The task is to find the pressure at which LiBr (rock salt) has a minimum direct gap of 5.541 eV, within 0.050 eV. The calculations use LDA in FLEUR. The structures were relaxed with PBEsol before these calculations. The available settings are limited to 0, 5, 10 and 15 GPa.

The search starts at 0 GPa. The result is 4.868 eV. At the extreme setting of the first run, the value is too low. This leaves settings on one side only. The search moves to 10 GPa. It gives 5.878 eV. The linear estimate from the last two runs is about 6.7 GPa. The next run uses the nearest available setting, 5 GPa, and gives 5.558 eV. This is within the tolerance. The search ends.